## Identifying a crystal with a prescribed density among crystals of three elements

The question considered here is which of 9 crystals of three elements reaches a density of 6.15 g/cm³ to within 0.30 g/cm³. Calculations in the unnamed code with PBEsol address it, candidate by candidate. For all candidates, the mean atomic mass is known in advance and is given below.

```
candidate  structure  mean atomic mass (u)
Mg6TeS5           C2                  36.1
InAlN2        Pna2_1                  42.5
PtRhIr2         P4mm                 170.6
HfTi3N4         Cmmm                  47.3
NaLiSe2         P3m1                  47.0
Ni4SiGe3          Cm                  60.1
Al4GaN5         R-3m                  24.8
ZnBeTe2        P-4m2                  82.4
TiAgRu2        I-4m2                  89.5
```

As earlier results for crystals of three elements show, those with a higher mean atomic mass mostly have a higher density as well, and this relationship informs the order in which candidates are examined.

As the first candidate, NaLiSe2 is calculated, yielding a density of 3.56 g/cm³. This value is too low, so a crystal with a higher mean atomic mass is considered next: ZnBeTe2, whose mean atomic mass is 82.4 u. It gives 5.50 g/cm³. A straight line through the last two results places the target at a mean atomic mass of about 94.3 u. Of the remaining candidates, TiAgRu2 comes nearest, with 89.5 u, and it gives 10.30 g/cm³. The guiding rule, applied to the results gathered so far, confines the mean atomic mass of the wanted crystal to the range from 82.4 u to 89.5 u. No candidate that remains untried lies in that range, and the search accordingly concludes after three runs. Of the crystals examined, ZnBeTe2 came closest, with 5.50 g/cm³.